Target: a net spin moment per atom of 0.31 μB for Co3Cu3Sn2 (Pmm2), to within 0.01 μB. Variable: share of Cu replaced by Ag. Calculations: PBEsol, GPAW 26.7.0. Calculations are available only at 0, 33.3, 66.7 and 100 %.

The first run, at 33.3 %, gives 0.39 μB. Too high, and with a single point the direction is undetermined. A second run at 66.7 % yields 0.42 μB.

The change went against the target, so the next setting, 0 %, lies on the other side. It gives 0.31 μB. This is within the tolerance of the target, and the search ends.